### Selecting from crystals that contain zirconium by density

Among 14 crystals that contain zirconium, one with a density of 6.5 g/cm³ (tolerance 0.2 g/cm³) is sought. Each candidate is calculated separately, OFR2 in VASP.

Candidates with their known mean atomic mass:

```
candidate    structure  mean atomic mass (u)
ZrHfCN             R3m                  73.9
ZrTe              Pnma                 109.4
ZrSeO           P4/nmm                  62.1
Zr2TiIn         P4/mmm                  86.3
ZrNbCN             R3m                  52.5
ZrHf2N            Cmmm                 115.6
Zr4PdPt3Ge4      P-43m                 112.3
ZrTeO           P4/nmm                  78.3
KSrZr2O6        P4/mmm                  40.5
ZrSO            P4/nmm                  46.4
ZrTi2N            Cmmm                  50.2
Zr3Al3PdIr2      P-62m                  93.9
ZrTe         NiAs type                 109.4
Zr3Ti3SiGe2      P-62m                  65.6
```

Among crystals that contain zirconium, a higher mean atomic mass has mostly gone with a higher density in earlier results. The search uses this to pick candidates. Starting with Zr3Ti3SiGe2: 6.2 g/cm³. To bring the value up, ZrTeO is chosen for its higher mean atomic mass (78.3 u). Result: 6.6 g/cm³. This crystal matches the target within the tolerance, which ends the search after two runs.